We sought the biaxial strain in the (001) plane at which the volume per atom of InBAs2 (P-4m2) reaches 21.09 Å³, within 0.06 Å³, using r2SCAN calculations in VASP. Runs can be carried out only at 0, +1.5, +3 and +4.5 %, with no intermediate settings.

A first calculation at 0 % gives a value of 20.34 Å³. So far the value is too low. It is known that stretching a crystal usually gives it more volume, and the search therefore continues with +3 %, for which we obtain 21.13 Å³. This value is within the tolerance, so the search ends after two runs. By interpolating between the calculated points, we estimate that exactly 21.09 Å³ is reached near +2.85 %.